**Searching crystals of space group C2/m for a wanted density**

Our aim was to find a candidate among 15 crystals of space group C2/m with a density within 0.20 g/cm³ of 3.00 g/cm³. The calculations were done one crystal at a time in the chgnet package with CHGNet 0.3.0. The table below lists the mean atomic mass of each candidate, which we already know.

| candidate | mean atomic mass (u) |
|---|---|
| Sc2AlIn2N5 | 42 |
| MnFe6 | 56 |
| MgV2O6 | 25 |
| Hf3SiO8 | 58 |
| CoCuAu2 | 129 |
| NbGaO4 | 38 |
| V6O13 | 27 |
| Mg5ZnO6 | 24 |
| Zr3SiO8 | 36 |
| Ti3SiO8 | 25 |
| TaNbAl6 | 54 |
| CaV2O6 | 26 |
| Zr2HfCo6Si6 | 59 |
| TiV3O8 | 27 |
| CoNi3Si8 | 38 |

For crystals of space group C2/m, a higher mean atomic mass usually goes along with a higher density, based on earlier results. This helped us choose the next candidate.

For MnFe6, our first candidate, we get a density of 8.87 g/cm³. Since this is too high, the next candidate should have a lower mean atomic mass. We chose MgV2O6 (25 u) and got 2.95 g/cm³. That does it. MgV2O6 comes out at 2.95 g/cm³, and we reached the target of 3.00 g/cm³ in two runs.